The task is to identify, among 11 crystals that contain cobalt, a crystal whose density of states near the Fermi level equals 0.78 states/eV per atom within 0.03 states/eV per atom. Calculations are performed with TM in VASP 6.6.1 for one candidate at a time.

The following table lists the mean atomic mass of each candidate, which is already known.

| candidate | mean atomic mass (u) |
|---|---|
| Fe2CoSn (F-43m) | 72.3 |
| TiAl2Co (P4/mmm) | 40.2 |
| CoPdO2 (R-3m) | 49.3 |
| CoCu (CsCl type) | 61.2 |
| NbAlCo2 (Heusler) | 59.4 |
| MnCo2Si (Heusler) | 50.2 |
| Ta2Al3Co (R-3m) | 83.6 |
| CoPtSi (half-Heusler) | 94.0 |
| NbCo2Ir (Heusler) | 100.7 |
| FeCo (CsCl type) | 57.4 |
| CaCo2Ge2 (I4/mmm) | 60.6 |

The choice of candidate follows a trend seen in earlier results for crystals that contain cobalt: where the mean atomic mass is higher, the density of states near the Fermi level is mostly higher as well.

1. For TiAl2Co, with which the search opens, the result is 0.73 states/eV per atom.
2. To raise the value toward the target, a crystal with a higher mean atomic mass is chosen next: MnCo2Si, at 50.2 u, which gives 0.31 states/eV per atom.
3. With MnCo2Si the value moved in the wrong direction, so the mean atomic mass alone does not decide the result. Nevertheless, the search is continued. To raise the value toward the target, a crystal with a higher mean atomic mass is chosen next: Fe2CoSn, at 72.3 u, which gives 0.70 states/eV per atom.
4. By a straight line through the last two results, the target lies near a mean atomic mass of 76.8 u. Ta2Al3Co comes closest among the rest (83.6 u) and gives 0.78 states/eV per atom.

This lies within the tolerance around the target of 0.78 states/eV per atom, so this crystal is the one sought, found after four runs.